Si2GeN4 (R3m): setting the lattice parameter a by pressure

Calculations with PBEsol, run in VASP, are used to find the pressure at which Si2GeN4 (R3m) has a lattice parameter a of 5.49 Å to within 0.01 Å. The available settings are limited to 0, 4, 8 and 16 GPa.

A first run at 0 GPa yields 5.58 Å.

Current value: too high. As pressure usually shortens the lattice parameters, the search turns to 4 GPa, which returns 5.55 Å.

The last step helped but did not reach the target. The next run, at 8 GPa, gives 5.53 Å.

Drawing a straight line through the last two results gives about 16.0 GPa, so the next run is at 16 GPa, the nearest setting. It gives 5.49 Å.

This is within the tolerance, so the search ends.

The table below gives every run, in chronological order.

| pressure (GPa) | a (Å) |
|---|---|
| 0 | 5.58 |
| 4 | 5.55 |
| 8 | 5.53 |
| 16 | 5.49 |